The question in this part is which of 12 crystals that contain bromine has a density of 3.8 g/cm³, within 0.2 g/cm³, where the density is calculated for one candidate at a time with PBE+D3(BJ) in VASP 6.6.1.

For each candidate, the mean atomic mass is already known, as shown in the table below.

```
candidate,structure,mean atomic mass (u)
AlCuBrN,R3m,46.1
NaAlBrN,R3m,36.0
Zr2Br3Cl3,P-62m,66.1
Cd3Br5Cl,Cm,85.8
Bi4BrCl3O4,I4mm,90.5
Mg2BrCl3,P-1,39.1
GaAuBr4,C2/m,97.7
HfSnP2Br2,Pm,86.5
TiBr2,CdI2 type,69.2
LiBr,rock salt,43.4
CdGeBr2O2,Pmm2,62.8
NbSbBr,R3m,98.2
```

Earlier results for crystals that contain bromine show that those with a higher mean atomic mass mostly also have a higher density, and this trend was used to guide the choice of candidates.

1. I started with GaAuBr4, and its density comes out as 5.7 g/cm³.
2. Because the last result is too high, TiBr2 was taken next, as its mean atomic mass of 69.2 u is lower, and the calculation gives 5.1 g/cm³.
3. Since the result is too high, I chose a crystal with a lower mean atomic mass next, namely AlCuBrN (46.1 u), and it gives 4.6 g/cm³.
4. The result is too high, which points to a lower mean atomic mass. The next candidate is therefore Mg2BrCl3, with a mean atomic mass of 39.1 u, and it gives 2.8 g/cm³.
5. A straight line through the last two results puts the target at a mean atomic mass of about 43.0 u. Of the remaining candidates, LiBr comes closest with 43.4 u, and it gives 3.7 g/cm³.

Since this result lies within the tolerance, this crystal is the one being looked for, and the search was complete after five runs.